For ScInO3 (P6_3/mmc), the pressure was sought at which the lattice parameter c equalled 12.1061 Å to within 0.0100 Å. The lattice parameter c was calculated with PBEsol using GPAW 26.7.0. No settings other than 0, 1.5, 3, 4.5 and 6 GPa could be used for the runs.

The initial setting was 0 GPa, for which 12.2184 Å was obtained.

The current value was too high, and because pressure usually shortens the lattice parameters, the search turned to the side this implied. At 3 GPa the result was 12.1118 Å. The run at 3 GPa gave 12.1118 Å, which met the target of 12.1061 Å, so the search concluded after two runs.